The problem is to find which of 11 films that contain boron has a surface energy of 1.44 J/m², within 0.10 J/m². The surface energy is calculated with PET-OMat-S+D3(BJ) in UPET, for one candidate at a time.

The mean nearest-neighbour distance of each candidate is known from earlier calculations and is listed in the following table.

```
candidate       crystal structure    film  mean nearest-neighbour distance (Å)
B5P3N2(010)                  Imm2   7.4 Å                                1.684
AlBPN(11-20)                 P3m1   9.5 Å                                1.718
InBSbP(11-20)                P3m1   5.8 Å                                2.153
Ga2BAs3(11-20)               P3m1   7.7 Å                                2.248
B6As(0001)                   R-3m   7.9 Å                                1.745
CaB6(110)                   Pm-3m  14.7 Å                                1.845
AlGaB2N4(010)                  Cm   5.7 Å                                1.586
B3PN2(100)                   Imm2   8.3 Å                                1.598
Al2BAs3(010)                 Imm2  22.8 Å                                2.220
BAs(110)              zinc blende  15.3 Å                                2.050
AlB2AsP2(010)                Imm2   5.2 Å                                2.059
```

The choice is guided by a tendency seen in earlier results for films that contain boron: a larger mean nearest-neighbour distance mostly goes with a lower surface energy. For InBSbP(11-20), the first candidate, the surface energy is found to be 0.76 J/m². Since the value is too low, the next candidate should have a smaller mean nearest-neighbour distance. We choose BAs(110) (2.050 Å), which gives 1.91 J/m². A linear estimate from the last two results places the target near a mean nearest-neighbour distance of 2.092 Å. The closest remaining candidate is AlB2AsP2(010), with 2.059 Å. It yields 1.38 J/m². This meets the requirement, and the search is complete after three runs.